Finding the biaxial strain in the (010) plane that gives W3MoSi7Ge (Pm) the wanted volume per atom

Problem: at which biaxial strain in the (010) plane does the volume per atom of W3MoSi7Ge (Pm) reach 13.2 Å³, to within 0.1 Å³? We answer this with PET-OMat-S calculations in UPET. Keep in mind that calculations are available only at -3, -2, -1 and 0 %, so the answer has to be one of these settings.

The calculation at 0 % comes out at 13.9 Å³. So far the result is too high. Recall that stretching a crystal usually gives it more volume. Following that, we try −2 % next and obtain 13.4 Å³. The linear estimate through the last two runs is about −2.8 %. At −3 %, the nearest setting available, the result is 13.2 Å³. This meets the target of 13.2 Å³ within the tolerance, so no further runs are needed.